### Screening crystals that contain indium by Young's modulus

Among 17 crystals that contain indium, we look for one with a Young's modulus of 274.90 GPa within 10.00 GPa. PET-OMAD-S calculations in UPET handle one candidate after the other. Earlier calculations give the formation energy of each candidate, listed below.

```
candidate,formation energy (eV/atom)
InBPN (R3m),-0.22
GaIn5As6 (Pm),-0.21
In3AgSbAsSe2 (Pmm2),-0.23
GaInAs2 (P-4m2),-0.24
InCuSe2 (P3m1),-0.35
Al2InAs3 (P3m1),-0.33
LiInSn (half-Heusler),-0.24
In3CuSb2Te2 (P-4m2),-0.14
YSc2InN4 (Cmme),-1.42
In5Sb4P (R3m),-0.07
Al3In2Sb2N3 (Cm),-0.21
AlIn3P4 (P-4m2),-0.28
LuYIn6 (P4/mmm),-0.43
Sc2AlIn3N6 (C2/m),-0.76
LaIn3 (Cu3Au type),-0.47
Sc2AlInN4 (P4/mmm),-1.23
Al2InAsN2 (I-4m2),-0.43
```

Among crystals that contain indium, a higher formation energy mostly goes with a lower Young's modulus, according to earlier results. The search uses this to pick candidates.

1. The first candidate is InBPN, with a Young's modulus of 166.16 GPa.
2. Too low, so we choose Sc2AlIn3N6, whose formation energy is lower at −0.76 eV/atom. Its result is 268.06 GPa.

That matches the target of 274.90 GPa within the tolerance, and the search ends after two runs.